### Matching a wanted electron affinity within a set of films that contain selenium

The search covered 8 films that contain selenium, and the aim was an electron affinity of 3.753 eV, within 0.020 eV. The electron affinity was obtained for each candidate in turn with PBEsol in VASP 6.6.1. The crystal structures had been relaxed beforehand with LDA. Values of the band gap, known for each candidate from earlier work, are given in the table below.

```
candidate           crystal structure                     film  band gap (eV)
CdSe(10-10)                         –  11 Å, Se at the surface           1.17
Cd2TeSe(11-20)                   P3m1                    8.8 Å           1.60
TlSe(101)                      I4/mcm                   10.3 Å           0.54
Cd3TeSe2(10-10)                     –  11 Å, Te at the surface           0.77
Hg2TeSe(11-20)                   P3m1                    6.6 Å           1.09
Ge3Se2O4(101)                       –   7 Å, Se at the surface           0.68
Zn3Cd2Se2S3(11-20)                R3m                    5.9 Å           2.19
BiSeI(010)                       Pnma                    8.4 Å           1.69
```

The selection was guided by earlier results for films that contain selenium, in which the electron affinity was mostly smaller where the band gap was larger. Starting with Cd2TeSe(11-20), the calculation gave 3.939 eV. Since the result was too high, the search moved to Zn3Cd2Se2S3(11-20), a crystal with a larger band gap of 2.19 eV. Its value was 3.757 eV. It was thus the crystal that had been looked for, with a result matching the target of 3.753 eV.